## Adjusting the band gap of MgO (rock salt) by shear strain between [001] and [110]

The shear strain between [001] and [110] is varied until the band gap of MgO (rock salt) equals 4.668 eV to within 0.009 eV. Each run is a calculation with PBE+D3(BJ) in CP2K 2026.2. Calculations are available only at the following settings: 0, +1.5, +3 and +4.5 %.

The first run, at 0 %, gives 4.730 eV.

At the extreme setting used first, the computed value is too high. The remaining settings lie on a single side, and +3 % is taken next. It gives 4.609 eV.

On a linear estimate from the last two runs, the target lies near +1.5 %. The closest setting available is +1.5 %, and the result there is 4.672 eV.

This value agrees with the target of 4.668 eV within the tolerance, so no further run is required.